Choosing the biaxial strain in the (001) plane for ZnGa4CdO8 (C2/m) to reach a set in-plane stress

For ZnGa4CdO8 (C2/m), the aim is an in-plane stress of -0.772 GPa within 0.200 GPa. The biaxial strain in the (001) plane is varied, and each setting is calculated with GFN1-xTB in tblite. Only the settings -1, -0.5, +0.5 and +1 % were available for the runs.

The initial setting is +1 %, and it gives 1.650 GPa. Because more stretching needs more tensile stress, a result that is too high tells us which side of the range to try next. We therefore choose -0.5 % and obtain -0.867 GPa. The search is therefore complete after two runs. If the runs are interpolated, -0.772 GPa itself corresponds to roughly -0.443 %.